At which thickness of a film with (10-10) faces does the electron affinity of BN (wurtzite) reach 1.402 eV, within 0.070 eV? PBEsol calculations in Quantum ESPRESSO are used to find out. The accessible settings are limited to 6.6, 8.8, 11 and 13.2 Å.

A first calculation at 8.8 Å returns 2.700 eV. The result is above the target. A run at 6.6 Å shows which way to move, giving 1.359 eV. The tolerance is met, and the search concludes.